## On the choice of biaxial strain in the (11-20) plane that gives NaLiTaVO6 (R3) a desired density

This section follows a search for the biaxial strain in the (11-20) plane that gives NaLiTaVO6 (R3) a density of 5.91 g/cm³, within 0.02 g/cm³, the density being calculated with PET-OMAD-S+D3(BJ) in UPET. The search is confined to the settings -2.4, -1.2, 0, +1.2 and +2.4 %, since these are the only ones at which a run can be made.

Starting at 0 %, one obtains 5.74 g/cm³.

It is known that stretching a crystal usually lowers its density. With the current value too low, this fixes the side on which the search must continue, and the run with −2.4 % returned 5.90 g/cm³. The value is within the tolerance, so the search stops at this point.